Screening crystals of space group P-4m2 that contain tin for a target elastic constant C44

We sought, among 8 crystals of space group P-4m2 that contain tin, a crystal with an elastic constant C44 of 40.64 GPa to within 1.00 GPa. Candidates were calculated one after another with PBEsol using Quantum ESPRESSO 7.5.

The following table gives the mean nearest-neighbour distance of the candidates, taken from earlier calculations.

| candidate | mean nearest-neighbour distance (Å) |
|---|---|
| Si3Sn | 2.431 |
| HfSnC2 | 2.170 |
| SiGeSn2 | 2.616 |
| Ge3Sn | 2.524 |
| GeSnPb2 | 2.795 |
| Ge2SnPb | 2.681 |
| Si7Sn | 2.389 |
| Si2GeSn | 2.468 |

Among crystals of space group P-4m2 that contain tin, a larger mean nearest-neighbour distance has mostly been found together with a lower elastic constant C44 in earlier results, and the selection of candidates was guided accordingly.

1. For HfSnC2, the first candidate, the calculation yields 51.28 GPa.
2. As the result exceeds the target, we turned to a crystal with a larger mean nearest-neighbour distance, namely Si7Sn (2.389 Å), which yields 63.53 GPa.
3. Contrary to the rule of thumb, the result for Si7Sn moved away from the target, indicating that the mean nearest-neighbour distance is not the only factor. With the value above the target, the search moved to Ge2SnPb, a crystal with a larger mean nearest-neighbour distance (2.681 Å), which gives 30.35 GPa.
4. Fitting a straight line to the last two points, the target corresponds to a mean nearest-neighbour distance near 2.590 Å. SiGeSn2, at 2.616 Å, is the nearest candidate left and yields 41.04 GPa.

As this value matches the target within the tolerance, the search ends with this crystal, after four runs in total.